**Picking a crystal by its maximum zone-centre phonon frequency without LO shift among crystals that contain gallium**

Out of 16 crystals that contain gallium, we want the one with a maximum zone-centre phonon frequency without LO shift of 679 cm⁻¹, give or take 20 cm⁻¹. Each candidate gets its own MACE-MPA-0 run in MACE 0.3.16. Here is what earlier calculations give for the bulk modulus of each candidate.

```
candidate   structure  bulk modulus (GPa)
Al2Ga2SbP3         Pm                78.0
Al3GaIn2P6         Cm                84.8
Y2GaInO6           R3               148.1
Ga2In3Sb5         R3m                43.9
AlGa2N3         I-4m2               161.0
GaAs        rock salt                74.5
Al2GaB3P6        P3m1                87.1
AlGa3In4N8         Pm               122.5
Y5GaN6          P-6m2               109.5
GaIn2Cu3O6       C2/m               122.2
Ga4BSb2As3        R3m                62.6
CaGa2CdPd      P4/nmm                51.7
Mg2GaCuTe4      I-42m                41.2
GaInCuO4         Imma               122.3
ScGaBi2O6         R-3                95.7
GaBP2             R3m                95.4
```

For crystals that contain gallium, a higher bulk modulus mostly goes with a higher maximum zone-centre phonon frequency without LO shift. That is what earlier results show. So it guides our choice.

1. For Al2Ga2SbP3, the maximum zone-centre phonon frequency without LO shift is 415 cm⁻¹. That's our starting point.
2. Too low. So next we want a higher bulk modulus. That's AlGa3In4N8, at 122.5 GPa. It gives 667 cm⁻¹.

So this is the crystal we were looking for.